# CsCl (CsCl type): band gap against biaxial strain in the (110) plane

We search for the biaxial strain in the (110) plane that brings the band gap of CsCl (CsCl type) to 7.456 eV. The tolerance is 0.020 eV. All runs use G0W0@LDA in ABINIT 10.8.3. All structures come from an earlier relaxation with LDA. We can run at -4.5, -3, -1.5 and 0 %. No other settings are possible.

We start at 0 %. The result is 7.787 eV. The first run at an extreme setting gave a value that was too high. This leaves settings on one side only. We therefore try -3 %. The result is 7.558 eV. A straight line through the two latest points suggests -4.3 %. Running at -4.5 %, as close as the settings allow, gives 7.450 eV. The tolerance is met, so the search ends. It took three runs in total.